The question addressed here is at which biaxial strain in the (0001) plane the density of states near the Fermi level of ZnRuP2 (R3m) reaches 0.781 states/eV per atom, within 0.006 states/eV per atom, and calculations with GPAW 26.7.0 at the PBEsol level are used to answer it. Only the settings 0, +0.8, +1.6 and +2.4 % are accessible to the calculations, which restricts the comparison to these points.

The opening run is made at 0 % and returns 0.701 states/eV per atom. A value that is too low at the very end of the range leaves only the settings on one side to be tried, and the search accordingly moved to +0.8 %, where the result was 0.740 states/eV per atom.

On a linear estimate the target lies at about +1.64 %, and at +1.6 %, the nearest setting available, one obtains 0.778 states/eV per atom. As this result falls within the tolerance around the target of 0.781 states/eV per atom, the search stopped at this point.